At what biaxial strain in the (0001) plane does the mean nearest-neighbour distance of AlGa3O6 (R3) reach 1.98 Å, within 0.01 Å? Calculations with PET-OMat-S in UPET answer this. Each run must use one of the listed settings. These are 0, +1.5, +3 and +4.5 %.

We start at 0 %. The result is 1.93 Å. Our value is too low. Because stretching a crystal usually moves its atoms apart, the search moves toward +3 %. That run gives 1.96 Å.

Next comes a linear estimate. The last two runs point to about +5.0 %. At +4.5 %, the closest setting, the result is 1.98 Å. That is close enough to 1.98 Å. The search stops after three runs.